Finding the pressure that gives VAl3 (I4/mmm) a chosen Fermi velocity

For VAl3 (I4/mmm), the question is which pressure gives a Fermi velocity of 2.15 ×10⁵ m/s within 0.01 ×10⁵ m/s. It is answered with PBE calculations, run in FLEUR MaX-R8.1. Structural relaxation had been done earlier, with r2SCAN. Calculations can be run only at the settings 0, 3, 6 and 12 GPa, so the answer has to be taken from among these values.

A first run is made at 3 GPa. It gives 2.17 ×10⁵ m/s.

With the result too high and only one point so far, a second run at 0 GPa is needed. It yields 2.15 ×10⁵ m/s. This is within the tolerance of the target, so the search ends after two runs.